**Which share of Zr replaced by Ti gives ZrO2 (P4_2/nmc) the wanted volume per atom**

Question: which share of Zr replaced by Ti brings the volume per atom of ZrO2 (P4_2/nmc) to 10.731 Å³, within 0.070 Å³? Method: r2SCAN in the unnamed code. The choice of setting is limited to 0, 25, 50, 75 and 100 %.

At 100 %, the first result is 9.833 Å³.

The first run sat at the edge of the available settings. It came out too low. Settings on only one side are left to try. The run with 75 % gives 10.262 Å³.

By a straight line through the last two results, the target lies at about 48 %. 50 % is the nearest setting that can be used. It gives 10.750 Å³.

The search ends here, after three runs. The result is within the tolerance.